Among 11 crystals that contain tungsten, one is sought whose shear modulus is 107.4 GPa, within 4.0 GPa. Each candidate is calculated in turn, using SevenNet-0 in SevenNet. The following table collects known values. It lists the mean nearest-neighbour distance of each candidate, as found in earlier calculations.

| candidate | mean nearest-neighbour distance (Å) |
|---|---|
| Hf4WC5 (R-3m) | 2.2756 |
| TiW3C2 (P6_3/mmc) | 2.2624 |
| Fe8ReW3 (P3m1) | 2.4356 |
| HfMnW (Imma) | 2.6998 |
| WMo7N8 (Cm) | 2.1418 |
| TiWB3 (Cmcm) | 1.9945 |
| Hf2TaWC4 (C2/m) | 2.2376 |
| TaW2CN2 (Cm) | 2.1829 |
| WMo6 (R-3) | 2.7334 |
| Ta5RuW4 (P4/mmm) | 2.7946 |
| TiNiWMo (F-43m) | 2.6684 |

For crystals that contain tungsten, a larger mean nearest-neighbour distance mostly goes with a lower shear modulus. The search uses this as a guide.

First, TaW2CN2 is calculated. The result is 114.5 GPa.

The value is too high. So the search moves to a larger mean nearest-neighbour distance. The next candidate is Hf2TaWC4 (2.2376 Å), which gives 109.4 GPa.

This crystal fits. Two runs were made in all.